The aim is to find, among 9 crystals that contain oxygen, one with a bulk modulus of 97.14 GPa, within 5.00 GPa. Candidates are calculated one at a time with MACE-MPA-0 in MACE 0.3.16. Earlier calculations give the formation energy for each candidate, as listed below.

```
candidate            formation energy (eV/atom)
TaNbO4 (P-42_1m)                        −2.7013
BeAlGaO4 (P2_1/m)                       −2.6458
Cs2K3AgTeO2 (P-4m2)                     −1.0310
Zr2TiNbO8 (Pmmm)                        −3.1522
Mg2ZnCuO4 (Pm)                          −1.8716
KSn2BiO6 (Fm-3m)                        −1.5337
CaRuSO2 (P4/mmm)                        −1.3288
Al2GaBiO6 (R3)                          −2.3183
LaYNb2O8 (C2)                           −3.2680
```

For crystals that contain oxygen, earlier results indicate that the bulk modulus is mostly lower where the formation energy is higher, which informs the choice of candidate.

The search begins with KSn2BiO6, which gives 162.61 GPa. Cs2K3AgTeO2 follows, as its formation energy of −1.0310 eV/atom is higher and the last result was too high. The result is 20.63 GPa. From a linear estimate through the last two results, the target lies near a formation energy of −1.3019 eV/atom. The closest remaining candidate is CaRuSO2, at −1.3288 eV/atom, giving 83.39 GPa. The search ends without a match. Based on the results so far and the rule guiding the search, the wanted crystal should have a formation energy between −1.5337 eV/atom and −1.3288 eV/atom, but none of the untried candidates falls in that range. The closest result was that of CaRuSO2, at 83.39 GPa.